The task is to find the strain along [100] under uniaxial stress at which Ta2Nb2AsP3 (Pmm2) has a mean nearest-neighbour distance of 2.522 Å. A deviation of 0.001 Å is allowed. Each run uses PBEsol in GPAW. Settings in between cannot be run. The allowed settings are -2.4, -1.2, 0, +1.2 and +2.4 %.

A first run at 0 % gives 2.525 Å. So far the result is too high. Since stretching a crystal usually moves its atoms apart, we move to -2.4 %. The result is 2.518 Å. A straight line through the last two runs reaches the target at about -1.0 %. The nearest available setting is -1.2 %. It gives 2.522 Å. The value lies within the tolerance. We stop after three runs.